Target: an elastic constant C12 of 172 GPa, within 4 GPa, from a pool of 15 crystals that contain silver. Each run covers one candidate, using WC in SIESTA.

The table below lists the volume per atom for each candidate, as known from earlier calculations.

```
candidate     structure  volume per atom (Å³)
CuAg3        Cu3Au type                 15.58
Ag3Au        Cu3Au type                 16.77
InAgSe2            R-3m                 22.16
Al2NiAg            R-3m                 14.31
AgInTe2           I-42d                 33.72
Ag3Sn        Cu3Au type                 18.48
Cs2InAgBr6        Fm-3m                 32.89
Cu7AgO4            R-3m                 12.96
Ba3AgN         P6_3/mmc                 31.78
LiAgSnSb2         P-4m2                 27.59
Na7AgO4            R-3m                 20.08
GaAgTe2           I-42d                 30.20
AgI         zinc blende                 33.59
LuAg          CsCl type                 21.37
YAg           CsCl type                 22.81
```

Guiding the search is a trend seen earlier in crystals that contain silver, whose members with a larger volume per atom mostly show a lower elastic constant C12. A first run on Al2NiAg yields 107 GPa. Since the result falls short, the next pick has a smaller volume per atom: Cu7AgO4 at 12.96 Å³, yielding 172 GPa. Here the search ends, since this is the crystal that was looked for.